**Finding the pressure for a set lattice parameter a in Ge3Te2Se (C2/m)**

This entry finds the pressure at which the lattice parameter a of Ge3Te2Se (C2/m) reaches 7.167 Å, within 0.008 Å. Calculations with PET-OMat-S in UPET 0.3.1 supply each value. Only the settings 0, 1, 2, 3 and 4 GPa are available for this search.

The initial setting is 0 GPa, and the result is 7.216 Å.

The current value is too high. It is known that pressure usually shortens the lattice parameters. This points the search to 1 GPa, and the run there gives 7.167 Å.

The value falls within the tolerance of the target, which ends the search.